Among 13 crystals of space group C2/m that contain nitrogen, I looked for one with a density of 7.0 g/cm³, give or take 0.2 g/cm³. Each candidate was calculated separately with SevenNet-0 in SevenNet 0.13.0. These are the candidates, along with their mean atomic mass, which is already known:

```
candidate,mean atomic mass (u)
Ti2NbN3,38.44
Sc3GaN4,32.58
Hf8C3N3,107.57
YSc2N3,36.81
Sc6GaN7,31.25
TaZn2N3,58.96
InAlN2,42.45
ZrTi5N6,34.55
Ti3CrN4,31.45
ScInN2,46.95
Al2InN3,35.13
Zr6CN5,52.45
TiTa2Nb2N5,66.56
```

Among crystals of space group C2/m that contain nitrogen, the earlier data show mean atomic mass and density mostly rising together: a higher mean atomic mass usually means a higher density. The choice of candidates follows that.

I started with TiTa2Nb2N5, which gives 10.2 g/cm³.

That's too high, so next is a crystal with a lower mean atomic mass: Ti2NbN3, at 38.44 u. It gives 6.3 g/cm³.

The linear estimate from the last two results is a mean atomic mass of about 43.49 u. InAlN2 comes closest among those left, with 42.45 u, and gives 6.4 g/cm³.

That's too low, so next is a crystal with a higher mean atomic mass: ScInN2, at 46.95 u. It gives 6.4 g/cm³.

Too low. Moving to a higher mean atomic mass, the next candidate is Zr6CN5 (52.45 u), which gives 7.0 g/cm³.

This crystal fits 7.0 g/cm³, which means the search is over after five runs.